## Search over biaxial strain in the (0001) plane for a target strain normal to the plane of Zn (hcp)

The question here is at which biaxial strain in the (0001) plane the strain normal to the plane of Zn (hcp) comes within 0.6 % of -3.2 %. I answered it with r2SCAN calculations in the unnamed plane-wave code. Calculations are possible at -2.4, -1.2, +1.2 and +2.4 % only, and at no other setting.

A first calculation at +1.2 % gives -1.5 %. The current value is too high. From physics, a crystal that is stretched in a plane usually gets thinner across it. The next setting is therefore +2.4 %, and there the value is -3.1 %. With this result the search is finished, after two runs in total.